Looking among 10 sheets that contain zirconium for a work function of 4.8 eV within 0.1 eV. Work function is calculated for one candidate at a time, with PBE+D3(BJ) in the unnamed plane-wave code.

The mean nearest-neighbour distance of each candidate is known from earlier calculations.

```json
[
  {"candidate": "Zr2HfTaS8", "form": "single layer", "mean nearest-neighbour distance (Å)": 2.5014},
  {"candidate": "Zr3SnS8", "form": "2 layers", "mean nearest-neighbour distance (Å)": 2.5678},
  {"candidate": "ZrSnSe4", "form": "3 layers", "mean nearest-neighbour distance (Å)": 2.6936},
  {"candidate": "ZrTiTe4", "form": "single layer", "mean nearest-neighbour distance (Å)": 2.8025},
  {"candidate": "ZrSe3", "form": "2 layers", "mean nearest-neighbour distance (Å)": 2.5626},
  {"candidate": "ZrTi2SnTe8", "form": "2 layers", "mean nearest-neighbour distance (Å)": 2.7906},
  {"candidate": "ZrHf2Nb2S10", "form": "2 layers", "mean nearest-neighbour distance (Å)": 2.5020},
  {"candidate": "ZrTe2", "form": "2 layers", "mean nearest-neighbour distance (Å)": 2.8909},
  {"candidate": "ZrHfTaSe6", "form": "2 layers", "mean nearest-neighbour distance (Å)": 2.6303},
  {"candidate": "ZrTiSe4", "form": "4 layers", "mean nearest-neighbour distance (Å)": 2.5851}
]
```

Earlier results for sheets that contain zirconium show that those with a larger mean nearest-neighbour distance mostly have a smaller work function. This guides the choice.

ZrTi2SnTe8 first: 5.0 eV. The result is too high, so ZrTiTe4 follows, its mean nearest-neighbour distance larger at 2.8025 Å. Result 4.8 eV. Done: ZrTiTe4 gives 4.8 eV, in two runs.